### Finding the biaxial strain in the (001) plane that gives YScSi2O7 (C2) a chosen effective electron mass

For YScSi2O7 (C2), the question is which biaxial strain in the (001) plane brings the effective electron mass to 1.995 mₑ within 0.005 mₑ. Calculations with LDA in CP2K 2026.2 were used to find out. Before these calculations, the structures were relaxed using a different method, PBE. For this part of the report, the only settings that could be modelled were -1.5, -0.75, 0, +0.75 and +1.5 %.

At 0 %, the first calculation gives 1.916 mₑ. The result is too low, and a second point is needed to know which way to go. At +0.75 % the value is 1.949 mₑ. A linear estimate based on the last two runs gives about +1.80 %. The nearest available setting is +1.5 %, and there the result is 1.993 mₑ. This lies close enough to the target of 1.995 mₑ, and the search was therefore stopped after three runs.